## Finding the biaxial strain in the (001) plane that gives RuSO (Pmn2_1) the wanted minimum direct gap

Let's find which biaxial strain in the (001) plane brings the minimum direct gap of RuSO (Pmn2_1) to 1.385 eV, within 0.001 eV. The calculations use PBEsol in VASP. The set of possible runs is limited to -1.6, -0.8, 0, +0.8 and +1.6 %.

The first run, at +0.8 %, gives 1.382 eV. That's under the target, and a single run doesn't show the direction. So we try +1.6 %, and that gives 1.385 eV. This is close enough to the target of 1.385 eV, and we can stop.